## Search over pressure for a target minimum direct gap of Al2GaInSb4 (Pmm2)

Calculations with PBE in CP2K 2026.2 are used to find the pressure at which the minimum direct gap of Al2GaInSb4 (Pmm2) comes to 0.528 eV, within 0.020 eV. The runs are limited to 0, 1, 2, 3 and 4 GPa, and no other settings can be calculated.

A first run was made at 4 GPa, giving 0.739 eV. The first run used an extreme setting and gave too high a value. The search can therefore proceed in one direction only, and 3 GPa is selected next. The result is 0.647 eV.

A linear estimate from the last two runs places the target near 1.7 GPa. The closest available setting is 2 GPa, where 0.540 eV was obtained. The value is accepted, since it falls within the tolerance of the target. The search ends after three runs.